Memo: which of the crystals of space group P312 meets the wanted density

The question is which of 10 crystals of space group P312 has a density of 7.9 g/cm³, within 0.2 g/cm³. I calculate the density with PBEsol in GPAW, one candidate at a time.

For each candidate I already have the mean atomic mass:

| candidate | mean atomic mass (u) |
|---|---|
| TiNbAl10 | 34 |
| Ti3O | 40 |
| TaNbAl10 | 45 |
| Pb2Sb3AsO12 | 58 |
| CaSbAsO6 | 37 |
| Ta6CN2 | 125 |
| Co2Cu3AuSn6 | 101 |
| SrBiAsO6 | 52 |
| Si3GeO8 | 24 |
| TaAl10Fe | 42 |

Among crystals of space group P312, a higher mean atomic mass has mostly gone with a higher density in earlier results, so I chose the next candidate on that basis.

I began with Ta6CN2. Its density comes out as 15.7 g/cm³. Since the result is above the target, I picked a crystal with a lower mean atomic mass: Pb2Sb3AsO12, at 58 u. It gives 6.8 g/cm³. Below the target, so next comes Co2Cu3AuSn6, whose mean atomic mass is higher at 101 u. It gives 9.2 g/cm³. Result: no match. Based on the results so far and the search rule, the crystal I am looking for should have a mean atomic mass between 58 u and 101 u, but none of the untried candidates falls in that range. The closest was Pb2Sb3AsO12, at 6.8 g/cm³. Total effort: three runs.